Matching a required effective hole mass within crystals that contain indium

Among 11 crystals that contain indium, a crystal with an effective hole mass of 0.47 mₑ (tolerance 0.08 mₑ) is sought. Candidates are calculated one after the other with optB88-vdW using VASP. The crystal structures were relaxed beforehand with PBEsol. The table below lists the candidates together with their minimum direct gap, as obtained in earlier calculations.

| candidate | minimum direct gap (eV) |
|---|---|
| AlIn3P4 (P-43m) | 1.18 |
| Al5In3P8 (Cm) | 1.66 |
| Al5InAs6 (Pmm2) | 1.31 |
| NaInPI (R3m) | 1.17 |
| Al5InP6 (Pmm2) | 1.48 |
| ScInSi2O7 (C2) | 3.66 |
| InF3 (R-3c) | 4.38 |
| Al5In3Sb8 (Cm) | 0.66 |
| Ga2InBiO6 (R3) | 2.58 |
| In2Te5 (I4/m) | 0.79 |
| Al5InSb6 (Pmm2) | 1.05 |

The choice is guided by earlier results for crystals that contain indium, in which the effective hole mass is mostly larger where the minimum direct gap is larger.

1. A first calculation is made for Al5In3Sb8, giving 0.11 mₑ.
2. Since the result is too low, a larger minimum direct gap is required. The candidate Al5InSb6 (1.05 eV) gives 0.17 mₑ.
3. By a straight line through the last two points, the target lies near a minimum direct gap of 3.00 eV. Ga2InBiO6, with 2.58 eV, comes closest and gives 1.84 mₑ.
4. A straight line through the last two results puts the target at a minimum direct gap of about 1.32 eV. Of the remaining candidates, Al5InAs6 comes nearest (1.31 eV) and gives 0.38 mₑ.
5. A straight line through the last two results puts the target at a minimum direct gap of about 1.39 eV. Of the candidates left, Al5InP6 comes nearest, at 1.48 eV. It gives 0.46 mₑ.

This is the crystal that was sought, and the search ends after five runs.